Among 11 crystals of space group Amm2, one with a minimum direct gap of 3.606 eV within 0.100 eV is sought. r2SCAN calculations in VASP, one candidate at a time. Known formation energies of the candidates, taken from earlier calculations, are listed below.

```
candidate      formation energy (eV/atom)
Ca2TaBiO6                         −2.6433
Li8TiSnO8                         −2.3535
Ba3CdO4                           −2.3436
KHf2BiO6                          −2.9771
Hf3TiO8                           −3.6963
Mg2Cd2TeSeS2                      −1.0568
TaNb2AsO10                        −2.4688
K2PtI3Br                          −1.2325
Zr3TiO8                           −3.6128
ZnSnO3                            −1.4834
Ta2NbTl3B2O12                     −2.5069
```

In earlier results for crystals of space group Amm2, formation energies and minimum direct gaps mostly move in opposite directions: a higher formation energy usually means a smaller minimum direct gap. This guides the choice. Candidate 1 is Ca2TaBiO6, with a minimum direct gap of 3.865 eV. The value is above the target, so the next candidate has a higher formation energy. This is TaNb2AsO10 (−2.4688 eV/atom), which gives 3.565 eV. Close enough to 3.606 eV, so this is the crystal sought.